The task in this entry is to find the pressure at which the density of Sn (bcc) comes to 8.162 g/cm³, with a tolerance of 0.030 g/cm³. I use PBEsol in GPAW. Calculations can be done at 0, 1.5, 3 and 4.5 GPa and at no other settings.

At 0 GPa the result is 7.626 g/cm³. With the value too low at this point, I use the fact that pressure raises the density. Accordingly I run 1.5 GPa next, which gives 7.818 g/cm³. A straight line through the last two runs reaches the target at about 4.2 GPa. The nearest setting available is 4.5 GPa, which gives 8.151 g/cm³. This result lies close enough to 8.162 g/cm³, and the search ends after three runs.